# Search over biaxial strain in its plane for a target mean nearest-neighbour distance of ZrTiSe4 (single layer)

The aim is to find the biaxial strain in its plane at which ZrTiSe4 (single layer) has a mean nearest-neighbour distance of 2.5819 Å, within 0.0006 Å. Each run is a PBEsol calculation in ABINIT. The available settings are -1, -0.5, 0, +0.5 and +1 %, and runs at any other setting are not possible.

Run 1, at 0 %: 2.5751 Å. Stretching a crystal usually moves its atoms apart. With the value too low, +1 % is the next setting, and it yields 2.5817 Å. This matches the target within tolerance. Two runs in total.